Target: an effective electron mass of 0.81 mₑ (within 0.02 mₑ) among 15 crystals that contain lithium. Candidates are calculated one at a time with PBE+D3(BJ) using GPAW. Before these calculations, all structures had been relaxed with PBEsol.

Earlier calculations give the band gap of each candidate, listed below.

| candidate | band gap (eV) |
|---|---|
| Li4Zn4As3P (P-43m) | 1.0 |
| Li8Se3S (Pm-3m) | 3.7 |
| Li8SeS3 (Pm-3m) | 4.0 |
| KLi2AsO4 (I-42m) | 4.3 |
| LiAlS2 (Pmmm) | 0.7 |
| NaLi2AgH8N4 (C2) | 2.3 |
| LiBe2BO3F2 (R32) | 6.3 |
| LiCu3O2 (R-3m) | 1.3 |
| Li8SiGeO8 (Amm2) | 4.7 |
| Li4Zn4AsP3 (P-43m) | 1.1 |
| Na5Li3F8 (I4/mmm) | 6.9 |
| LiBO2 (P2_1/c) | 5.7 |
| LiAlH4 (I4_1/a) | 3.8 |
| LiGaS2 (P-3m1) | 1.5 |
| NaLi7F8 (Fm-3m) | 8.6 |

In earlier results for crystals that contain lithium, those whose band gap is larger mostly have a larger effective electron mass. The selection follows this rule, restricted to crystals that contain lithium.

The first candidate is LiBe2BO3F2, with an effective electron mass of 0.64 mₑ. Too low: the search moves to a larger band gap, choosing NaLi7F8 (8.6 eV). The result is 0.81 mₑ. This matches the target of 0.81 mₑ within the tolerance, so the crystal is the one looked for.